**Biaxial strain in the (0001) plane needed for a chosen band gap in KNbO3 (R3m)**

The aim here is to find the biaxial strain in the (0001) plane at which KNbO3 (R3m) has a band gap of 2.054 eV, to within 0.010 eV. The runs were done with PBEsol in the unnamed plane-wave code. Bear in mind that we can only look at -2, -1, 0, +1 and +2 %, since those are the settings for which runs can be done here.

At 0 %, the starting point, the result is 2.176 eV.

That is too high, and one run alone does not show which way to move, so a second run was made at +1 %. It gives 2.250 eV.

A straight-line estimate through the last two runs lands at about -1.6 %. Since -2 % is the nearest available setting, that was run next, giving 2.057 eV.

That meets the target within the tolerance, which ends the search after three runs.